# Search over share of Te replaced by S for a target longitudinal speed of sound of MgZnCd2Te4 (I-4)

The target was a longitudinal speed of sound of 4.19 km/s, within 0.06 km/s, for MgZnCd2Te4 (I-4), to be reached by choosing the share of Te replaced by S. The calculations were done with PET-OMat-S in UPET. The settings open to the runs were limited to 25, 50, 75 and 100 %.

The first calculation was done at 100 % and gave 4.70 km/s. Starting from an extreme setting gave a value that was too high. With every remaining setting on one side, 50 % was tried next, and the result was 3.87 km/s.

A linear estimate from the last two runs put the target at about 69 %, so the next run was at 75 %, the closest setting available. It gave 4.21 km/s. The result matched the target of 4.19 km/s within the tolerance, and no further runs were made.